Searching crystals of three elements for a given bulk modulus

We look among 14 crystals of three elements for one whose bulk modulus is 81.4 GPa, to within 8.0 GPa. Each candidate is calculated separately with PET-OMAD-S in UPET 0.3.1.

Known volumes per atom of the candidates, from earlier calculations:

```
candidate,volume per atom (Å³)
HgCdTe2 (P6_3mc),34.445
InAg6Si (P4/mmm),16.910
Lu2ScZn9 (P-3m1),17.139
SrSb2O6 (P-31m),14.560
CdPb5S6 (C2/m),24.715
NiAsSe (P2_13),16.130
HfTaB4 (Pmmm),9.330
InCu2Au (P-3m1),15.700
Sc5GaAs6 (P4/mmm),19.855
LuTiRu2 (Heusler),15.826
SrYPb6 (Fm-3m),28.915
Mo6SbSe8 (R-3),20.020
ScNb3Re2 (Imm2),17.661
V6BC3 (Amm2),9.039
```

Earlier results on crystals of three elements link the two properties. Where the volume per atom is larger, the bulk modulus is mostly lower, and this guides which candidate to try.

SrYPb6 first. Its bulk modulus is 45.6 GPa.

Too low, so we go to a smaller volume per atom: CdPb5S6 (24.715 Å³), which gives 56.1 GPa.

On a straight line through the last two points, the target needs a volume per atom of roughly 14.595 Å³. Nearest among those left: SrSb2O6, at 14.560 Å³. It gives 92.7 GPa.

A straight line through the last two results puts the target at a volume per atom of about 17.695 Å³. Of the candidates left, ScNb3Re2 comes nearest, at 17.661 Å³, and gives 188.4 GPa.

ScNb3Re2 went the wrong way, against the rule of thumb. The volume per atom does not decide everything. We continue. Since that is too high, we pick a crystal with a larger volume per atom, namely Mo6SbSe8 at 20.020 Å³. It gives 68.5 GPa.

Linear estimate from the last two results: a volume per atom of about 19.766 Å³. The closest remaining candidate is Sc5GaAs6 (19.855 Å³). Result: 83.7 GPa.

Sc5GaAs6 gives 83.7 GPa, which meets the target of 81.4 GPa. That took six runs.